Target: a net spin moment per atom of 0.72 μB ± 0.02 μB, sought among 10 crystals that contain cobalt. Each candidate is a separate r2SCAN calculation in the unnamed code. The crystal structures had been relaxed beforehand with PBEsol, not with the method used for these calculations. The candidates and their densities of states near the Fermi level, as obtained in earlier calculations, are as follows:

```
candidate     structure  DOS within 0.2 eV of the Fermi level (states/eV per atom)
Co2RhW           P4/mmm                                                      0.450
CoIrMo             Imma                                                      0.991
In2CoCu          P4/mmm                                                      0.343
CdCoO2             R-3m                                                      1.038
CoNi6Pt          P4/mmm                                                      1.065
Ta2CoRu          P4/mmm                                                      0.553
CoNi2Cu2            R3m                                                      0.797
Co3Ni4Cu3          P3m1                                                      0.735
FeCoNi             P3m1                                                      0.947
In2Co3Pd3Sb2       Pmm2                                                      0.547
```

Earlier work on crystals that contain cobalt suggests that their densities of states near the Fermi level and net spin moments per atom mostly rise together, a higher density of states near the Fermi level going with a larger net spin moment per atom. That guided the selection here.

A first calculation for FeCoNi returns 1.76 μB. As the result exceeds the target, the next candidate has a lower density of states near the Fermi level. In2CoCu (0.343 states/eV per atom) yields 0.20 μB. Draw a straight line through the last two results. It reaches the target near a density of states near the Fermi level of 0.544 states/eV per atom. The closest remaining candidate is In2Co3Pd3Sb2 (0.547 states/eV per atom), and it gives 0.32 μB. Too low. Moving to a higher density of states near the Fermi level, the search takes CoNi2Cu2, at 0.797 states/eV per atom, which returns 0.59 μB. The search ended without a match. On the results gathered and the rule that guided the search, the wanted crystal should have a density of states near the Fermi level between 0.797 states/eV per atom and 0.947 states/eV per atom, but none of the untried candidates falls in that range. The closest result was that of CoNi2Cu2, at 0.59 μB.